### Which of the films that contain manganese has the wanted maximum atomic spin moment

This search looks among 8 films that contain manganese for one with a maximum atomic spin moment of 2.0 μB, within 0.1 μB. Candidates are calculated one by one with PBE in Quantum ESPRESSO. These calculations start from structures relaxed with a different method, PBEsol.

For each candidate, earlier calculations provide the density of states near the Fermi level. These values are given in the table.

```json
[
  {"candidate": "Mn2CrMoAs4(010)", "crystal structure": "–", "film": "12 Å, Mo at the surface", "DOS within 0.2 eV of the Fermi level (states/eV per atom)": 0.76},
  {"candidate": "Mn2AlInGe2(001)", "crystal structure": "–", "film": "12 Å, In at the surface", "DOS within 0.2 eV of the Fermi level (states/eV per atom)": 0.49},
  {"candidate": "MnAlGe(001)", "crystal structure": "–", "film": "12 Å, Al at the surface", "DOS within 0.2 eV of the Fermi level (states/eV per atom)": 0.49},
  {"candidate": "MnPtSb(110)", "crystal structure": "half-Heusler", "film": "10.9 Å", "DOS within 0.2 eV of the Fermi level (states/eV per atom)": 0.37},
  {"candidate": "NaMnP(100)", "crystal structure": "P4/nmm", "film": "9.3 Å", "DOS within 0.2 eV of the Fermi level (states/eV per atom)": 0.52},
  {"candidate": "ScMn2Se3(001)", "crystal structure": "–", "film": "8 Å, Mn at the surface", "DOS within 0.2 eV of the Fermi level (states/eV per atom)": 0.38},
  {"candidate": "MnCdSeS(11-20)", "crystal structure": "R3m", "film": "7.6 Å", "DOS within 0.2 eV of the Fermi level (states/eV per atom)": 0.15},
  {"candidate": "MnCrAs2(010)", "crystal structure": "–", "film": "12 Å, Cr at the surface", "DOS within 0.2 eV of the Fermi level (states/eV per atom)": 0.68}
]
```

Earlier results for films that contain manganese show a trend. Those with a higher density of states near the Fermi level mostly have a smaller maximum atomic spin moment. We use this to guide the choice. First, ScMn2Se3(001) is calculated. The result is 4.1 μB. Since the value is too high, we move to a higher density of states near the Fermi level. The candidate is Mn2CrMoAs4(010) (0.76 states/eV per atom), which gives 2.0 μB. This matches the target of 2.0 μB. The search stops with this crystal.